Refractive index as the selection criterion among crystals that contain oxygen

This search looked for a refractive index of 1.984, within 0.030, among 11 crystals that contain oxygen. The refractive index was computed candidate by candidate with LDA in Quantum ESPRESSO. Values of minimum direct gap for all candidates were available from earlier calculations and are tabulated below.

```
candidate                  minimum direct gap (eV)
CaO (rock salt)                               3.81
Ca5ZnO6 (P-3m1)                               3.58
LiNbO3 (R3c)                                  3.51
BaSrTi2O6 (Fm-3m)                             1.82
RbTaO3 (cubic perovskite)                     2.49
TiO2 (P4_2/mnm)                               1.85
SiO2 (P3_121)                                 6.07
BaSrHfTiO6 (Pmm2)                             2.61
LaAlO3 (R-3c)                                 3.93
MgO (rock salt)                               5.04
SrZrO3 (cubic perovskite)                     3.56
```

The choice of candidates followed a trend seen in earlier results for crystals that contain oxygen: where the minimum direct gap was larger, the refractive index was mostly lower.

The first calculation, for Ca5ZnO6, returned 2.023. Above target, so the search moved to a larger minimum direct gap: CaO (3.81 eV) gave 1.969. This was the crystal sought, and the search for 1.984 ended after two runs.